Search among crystals that contain lutetium for a chosen band gap

HSE06@PBE calculations in GPAW 26.7.0 are used to find, among 10 crystals that contain lutetium, one with a band gap of 6.311 eV. A result within 0.200 eV counts as a match. Candidates are calculated one by one. Structures were relaxed beforehand with PBEsol.

Known values of mean atomic mass for the candidates:

```
candidate,mean atomic mass (u)
LuTaSi2O8 (I-4m2),45
RbLuO2 (R-3m),73
LaLuAl2O6 (P4/nbm),46
LuGaO3 (R3c),59
LuY5Ta2O14 (C2/m),55
LuGaO3 (C2/m),59
Lu2H2C (I-4m2),73
LiLuO2 (I4_1/amd),53
LuPO4 (P6_422),45
LaLuMgS4 (I4mm),67
```

Earlier results for crystals that contain lutetium show that a higher mean atomic mass mostly goes with a smaller band gap. This guides the choice of candidates.

Starting with LuPO4 gives 7.193 eV. Too high. LiLuO2 is chosen next for its higher mean atomic mass of 53 u. The result is 6.446 eV. LiLuO2 gives 6.446 eV, which matches 6.311 eV within the tolerance. The search used two runs.